The question here is which of 10 films that contain aluminium has an ionisation energy of 5.00 eV, within 0.02 eV. We calculate the ionisation energy one candidate at a time, with PBE+D3(BJ) in Quantum ESPRESSO 7.5. We started from structures that had been relaxed with PBE. For reference, the candidates and their band gaps from earlier calculations are:

```
candidate,crystal structure,film,band gap (eV)
AlPO4(001),P2_1,9.0 Å,3.733
Al2Ga2SbP2N(11-20),–,"8 Å, N at the surface",1.296
Al3As2P(11-20),P3m1,8.0 Å,1.222
Al5As3P2(11-20),R3m,8.0 Å,1.240
AlGa2P2N(010),–,"7 Å, P at the surface",1.741
AlGaPN(11-20),P3m1,7.0 Å,1.463
AlCuTe2(110),I-42d,10.8 Å,0.937
AlB2N3(100),I-4m2,8.2 Å,1.577
Al2Ga2BiSbP2(11-20),–,"8 Å, Bi at the surface",1.073
AlGa2SbPN(010),–,"7 Å, Sb at the surface",1.500
```

Previous results for films that contain aluminium show ionisation energy mostly increasing with band gap, so the candidates are chosen with that in mind.

1. The first candidate is Al5As3P2(11-20), and its ionisation energy comes out at 5.49 eV.
2. We need to come down, so we try AlCuTe2(110), whose band gap of 0.937 eV is smaller. The calculation gives 5.00 eV.

That matches 5.00 eV within the tolerance, so this crystal is the one, found after two runs.